Among 14 crystals of four elements, the search looks for one with a formation energy of -2.394 eV/atom (within 0.100 eV/atom). Each candidate is calculated separately with PBE in CP2K 2026.2. The following table collects the volume per atom of the candidates, as found in earlier calculations.

```
candidate           volume per atom (Å³)
AlGa5Sb3N3 (Pm)                   22.943
CaZrSi2As2 (Imm2)                 20.876
Sr2ZrPbO6 (I4/m)                  14.955
BaSr2Hf3O9 (P-3m1)                14.301
LaLuY2O6 (Pm)                     14.362
ScTaPb2O6 (Pmm2)                  14.088
Ba2HfNbO6 (P4/mmm)                14.513
Ga4Sb2AsP (P3m1)                  26.323
HfTa2NbN4 (P3m1)                  10.889
ZrHf3Si2N2 (Pm)                   15.052
LuAlNiRe (F-43m)                  15.954
SrSc2NbO6 (R32)                   13.139
KLaTi2O6 (Amm2)                   12.351
TiRu2WO8 (P2/m)                   10.944
```

Among crystals of four elements, earlier results suggest that a larger volume per atom mostly goes with a higher formation energy. The search uses this to choose the next candidate.

1. The search begins with AlGa5Sb3N3, which gives -0.084 eV/atom.
2. The last result is too high, so a crystal with a smaller volume per atom is next: Sr2ZrPbO6, whose volume per atom is 14.955 Å³. It gives -2.481 eV/atom.

With this result the search is complete. It took two runs in total.